We want to find which of 13 crystals that contain sulfur has a minimum direct gap of 4.011 eV, within 0.100 eV. We calculate the minimum direct gap for one candidate at a time with MGGAC in VASP 6.6.1. The crystal structures come from an earlier relaxation with HSE06. Before the search, we collect the known mean atomic mass of every candidate in a table.

```
candidate,structure,mean atomic mass (u)
Ga2S3,Cc,47.13
Ag2HgGeSe2S2,Fmm2,88.88
LiAl2AgS4,I-4,37.13
CdAg2GeSe2S2,Fmm2,77.86
ScInS2,P6_3/mmc,55.97
MgPb2SeS2,I4/mmm,96.97
PbS,rock salt,119.63
Mg5HgSe2S4,P3m1,50.69
MgSn2SeS2,I4/mmm,67.47
GeS2,I-42d,45.58
CdAg2SiSe2S2,C2,72.29
ZnGeS3,R-3,46.84
MgAg2GeSe2S2,Fmm2,66.84
```

For crystals that contain sulfur, earlier results link a higher mean atomic mass to a smaller minimum direct gap in most cases, and this guides the choice. For the first candidate, GeS2, we obtain 3.742 eV. Because the result is too low, we move to a lower mean atomic mass and choose LiAl2AgS4 (37.13 u). Its result is 3.954 eV. This matches 4.011 eV within the tolerance, so the search ends here after two runs.